The number of layers at which the electron affinity of GaSe (P-6m2) equals 3.795 eV, to within 0.010 eV, is found by calculations in GPAW 26.7.0 with PBE+D3(BJ). Only the following settings are available for calculation: 1, 2, 3 and 4 layers.

The search begins at 2 layers, where the value is 3.961 eV. Too high. To find the direction, a second run follows at 3 layers, with the result 4.055 eV. The value moved away from the target. Turning to the other side, to 1 layer, gives 3.801 eV. The result lies within the tolerance, and the search stops here, after three runs.